Sought: a crystal among 12 crystals of space group Imm2 with a formation energy of −0.95 eV/atom, to within 0.10 eV/atom. Calculations use PBE in the unnamed code, one candidate after another. Each candidate's volume per atom is known from earlier calculations and appears in the following table.

```
candidate    volume per atom (Å³)
La2Al2InSb                   27.3
HfNbGeO6                     10.5
HfNbSnO6                     11.0
Hf2TiCN2                     11.4
TiNbMo2                      16.4
HfNbSiO6                      9.9
SiGe3Sn4O16                  11.0
MnCoRu2                      12.8
ZrSi4Ge4C                    20.4
AlIn2SbAs2                   29.6
GeAs2Te2S2                   27.4
Zr3Si3N8                     11.9
```

Earlier results for crystals of space group Imm2 link volume per atom and formation energy: where the volume per atom is larger, the formation energy is mostly higher. This rule guides the search.

HfNbSnO6 comes first. Its formation energy is −2.38 eV/atom. Too low, so the search moves to a larger volume per atom. ZrSi4Ge4C, at 20.4 Å³, gives 0.13 eV/atom. By a straight line through the last two results, the target lies at a volume per atom of roughly 16.4 Å³. Next is TiNbMo2 (16.4 Å³), with a result of −0.13 eV/atom. The result is too high. Next is Hf2TiCN2, whose volume per atom is smaller at 11.4 Å³, and it gives −1.46 eV/atom. A linear estimate puts the target near a volume per atom of 13.3 Å³, so MnCoRu2, the nearest remaining at 12.8 Å³, comes next. The result is 0.17 eV/atom. A straight line through the last two results puts the target at a volume per atom of about 11.8 Å³. Of those left, Zr3Si3N8 comes nearest (11.9 Å³), and it gives −0.96 eV/atom. This crystal is the one that was looked for, so the search ends here.